The search covers 11 crystals that contain oxygen and looks for a density of 4.7 g/cm³ within 0.1 g/cm³. Each candidate is calculated in turn with LDA in VASP. Known mean atomic mass for all candidates:

```
candidate                  mean atomic mass (u)
In2CdO4 (spinel)                          58.01
YScO3 (P6_3/mmc)                          36.37
SiO2 (Pbcn)                               20.03
CuO (zinc blende)                         39.77
KSnO3 (cubic perovskite)                  41.16
LiLaO3 (cubic perovskite)                 38.77
CuO4 (Pm-3m)                              25.51
CuO (Cc)                                  39.77
SiO2 (P6_322)                             20.03
MgZn2O3 (P-3m1)                           33.84
BaTiO3 (Amm2)                             46.64
```

Within crystals that contain oxygen, candidates with a higher mean atomic mass have mostly shown a higher density in earlier results, which directs the selection.

1. Starting with SiO2 (P6_322), the result is 2.1 g/cm³.
2. Too low. A candidate with a higher mean atomic mass is next, KSnO3 (41.16 u), which gives 5.1 g/cm³.
3. From a straight line through the last two runs, the target lies near a mean atomic mass of 38.34 u. LiLaO3 (38.77 u) is nearest among the rest and gives 6.4 g/cm³.
4. LiLaO3 runs against the heuristic: its result lies further from the target. Other factors than mean atomic mass matter, so the search continues. Next, with a lower mean atomic mass: CuO4 (25.51 u), giving 4.7 g/cm³.

The crystal therefore meets the target 4.7 g/cm³, which completes the search.